This search covers 15 films that contain selenium. The target is an electron affinity of 3.751 eV, within 0.050 eV, and each candidate gets its own PBEsol run in GPAW. Geometries were taken from an earlier relaxation with PBE.

Earlier calculations provide the following values of band gap for the candidates.

```
candidate	crystal structure	film	band gap (eV)
GeSnTeSe(11-20)	R3m	19.1 Å	0.48
Zn3Be3Se2S4(010)	Cm	16.8 Å	2.81
CuSbSe2(010)	Pnma	4.0 Å	0.26
ZnCdSe2(11-20)	P3m1	6.3 Å	1.84
NaAgSe(110)	–	10 Å, Ag at the surface	0.48
CdSe(10-10)	wurtzite	15.2 Å	0.93
Cd2Hg2SeS3(11-20)	P3m1	10.7 Å	1.20
Zn2SeS(010)	Pmc2_1	6.8 Å	1.83
AlAgSeS(010)	Cc	12.5 Å	1.62
BeCd2Se2S(010)	Imm2	12.3 Å	1.35
Cd3Hg3Te2Se4(11-20)	–	7 Å, Se at the surface	0.77
Pb3TeSeS(11-20)	P3m1	6.6 Å	0.66
MgCdSe2(11-20)	P3m1	6.5 Å	2.12
Pb3SeS2(100)	C2/m	12.9 Å	0.95
Cd3SeS2(11-20)	P3m1	4.3 Å	2.19
```

In films that contain selenium, a smaller electron affinity mostly goes with a larger band gap, according to earlier results. This guides the search.

1. For NaAgSe(110), the first candidate, the electron affinity is 5.080 eV.
2. Above target. Zn3Be3Se2S4(010) has a larger band gap, 2.81 eV, and gives 3.315 eV.
3. A line through the last two points suggests a band gap of roughly 2.23 eV. Among those left, Cd3SeS2(11-20) is closest at 2.19 eV and gives 3.777 eV.

This is the crystal we wanted. We stop here.